The task is to find, among 12 crystals of space group Cmmm that contain platinum, one whose maximum zone-centre phonon frequency without LO shift is 257.04 cm⁻¹ within 3.00 cm⁻¹. Calculations use EAM in LAMMPS, one crystal at a time.

Earlier calculations give the following mean nearest-neighbour distance for the candidates.

| candidate | mean nearest-neighbour distance (Å) |
|---|---|
| Co2NiPt3 | 2.61 |
| Cu5AgPt2 | 2.57 |
| Ni2PdPt | 2.60 |
| Fe2Ni9Pt | 2.47 |
| Co2PdPt | 2.62 |
| Ni5Pd2Pt | 2.56 |
| Fe4Ni3Pt | 2.50 |
| FeNi9Pt2 | 2.48 |
| Fe7PdPt8 | 2.60 |
| Ni9PdPt2 | 2.53 |
| FeCo5Pt6 | 2.61 |
| Fe7NiPt8 | 2.61 |

The choice is guided by earlier results for crystals of space group Cmmm that contain platinum: where the mean nearest-neighbour distance is larger, the maximum zone-centre phonon frequency without LO shift is mostly lower.

1. The first candidate is FeNi9Pt2. Its maximum zone-centre phonon frequency without LO shift comes out at 305.02 cm⁻¹.
2. Too high. Next comes Cu5AgPt2, with a larger mean nearest-neighbour distance of 2.57 Å, giving 253.28 cm⁻¹.
3. A straight line through the last two results puts the target at a mean nearest-neighbour distance of about 2.56 Å. Of those left, Ni5Pd2Pt comes nearest (2.56 Å) and gives 269.51 cm⁻¹.

No match found. The expected mean nearest-neighbour distance runs from 2.56 Å to 2.57 Å, based on the results so far and the search rule. No untried candidate lies in this interval. The nearest result was that of Cu5AgPt2, at 253.28 cm⁻¹.